Among 12 crystals that contain cadmium, one with an elastic constant C33 within 6.00 GPa of 152.40 GPa is sought. Calculations are performed with PET-OMat-S in UPET for a single candidate at a time. The table below lists the volume per atom of the candidates, taken from earlier calculations.

```
candidate          volume per atom (Å³)
MnCdPI (P3m1)                    24.068
Cd6SnSe7 (I4/mmm)                24.276
CrCdTeSe (R3m)                   29.707
Cd2WGeO6 (R3)                    14.174
CdCuO2 (P3m1)                    14.046
CdNiTe2 (R-3m)                   23.352
MgCdAsCl (P3m1)                  29.289
K5Cd2As3 (I4/mmm)                31.488
Cd2SbCl (R-3m)                   28.001
CrCd2O4 (I4/mmm)                 12.092
Zn2CdSeS2 (I-4m2)                23.232
CdP2O6 (P-31m)                   10.098
```

The choice of candidates is guided by earlier results for crystals that contain cadmium, in which a larger volume per atom mostly accompanies a lower elastic constant C33.

1. CdP2O6 is calculated first. Its elastic constant C33 is 192.97 GPa.
2. The value is above the target. A larger volume per atom is therefore sought, and Cd2WGeO6 (14.174 Å³) is calculated next, giving 97.37 GPa.
3. A linear estimate from the two latest results gives a volume per atom of approximately 11.828 Å³. Of the candidates not yet calculated, CrCd2O4 lies nearest at 12.092 Å³, and it yields 206.73 GPa.
4. A straight line through the last two results puts the target at a volume per atom of about 13.126 Å³. Of the remaining candidates, CdCuO2 comes closest, at 14.046 Å³, and gives 156.46 GPa.

Accordingly, this is the crystal sought, and the search is concluded.